We looked for the pressure at which AlAu2 (I4/mmm) has a density of 15.71 g/cm³, to within 0.06 g/cm³, using PBEsol in VASP 6.6.1. Only the settings 0, 4, 8, 12 and 16 GPa were available for the runs.

Starting at 0 GPa, we obtained 14.45 g/cm³. Because pressure raises the density and the last result was too low, the next setting followed directly: 8 GPa. Its run gave 15.13 g/cm³. Drawing a straight line through the last two results put the target near 14.8 GPa. The closest setting we could use was 16 GPa. It gave 15.71 g/cm³. The value was within the tolerance, so we stopped after three runs.